**Finding a wanted bulk modulus among crystals that contain copper**

Which of 12 crystals that contain copper has a bulk modulus of 190 GPa, within 5 GPa? I calculate the bulk modulus with PBEsol in the unnamed code, one candidate at a time. From earlier calculations I already know the formation energy of each candidate:

| candidate | structure | formation energy (eV/atom) |
|---|---|---|
| Al5FeCu4 | P4/mmm | −0.25 |
| ScInCu | P6_3/mmc | −0.36 |
| InCuSe2 | P3m1 | −0.35 |
| Cu4Pt | Immm | −0.07 |
| Ga2CoCu | Heusler | −0.15 |
| Li2CuPS4 | I-4 | −0.76 |
| MgCu2GeTe4 | I-42m | −0.23 |
| TiAlNiCu | F-43m | −0.50 |
| Cu2Ir | CdI2 type | 0.08 |
| Cu3Sn | Pmmn | −0.02 |
| ZrTaCu | I4mm | 0.03 |
| GaCuHg2Se4 | I-4 | −0.33 |

I choose the next candidate using a trend from earlier results: in crystals that contain copper, a higher formation energy mostly comes with a higher bulk modulus. For Cu2Ir, the first crystal I calculate, the result is 233 GPa. The result lies above the target. Next I take Cu4Pt, with a lower formation energy of −0.07 eV/atom, and obtain 189 GPa. So this is the crystal the search was after, and I stop here.